The question is at which thickness of a film with (11-20) faces the surface energy of MgSiN2 (P3m1) reaches 0.889 J/m², within 0.020 J/m². Calculations with PBE in VASP answer it. Values can be obtained at 4.7, 6.2, 7.8 and 9.3 Å, but not in between.

The first setting is 6.2 Å. It gives 0.916 J/m². This is too high. One run does not show which way to go. So a second run is made at 9.3 Å. It gives 0.786 J/m². The results at 6.2 Å and 9.3 Å enclose the target. The next run is at 7.8 Å, which lies between them. It gives 0.876 J/m². With this, the target is reached. Three runs were needed in total.